For Cu2AgSn (R-3m), the pressure is sought at which the mean nearest-neighbour distance equals 2.6609 Å to within 0.0020 Å. Each run uses PET-MAD-S 1.6 in UPET. Calculations are available only at 0, 1.5, 3 and 4.5 GPa.

The search begins at 0 GPa, with a result of 2.6729 Å. It is known that pressure usually brings the atoms closer together. With the value so far too high, the search moves to 1.5 GPa, which yields 2.6614 Å. This run is within the tolerance, and the search concludes after two runs.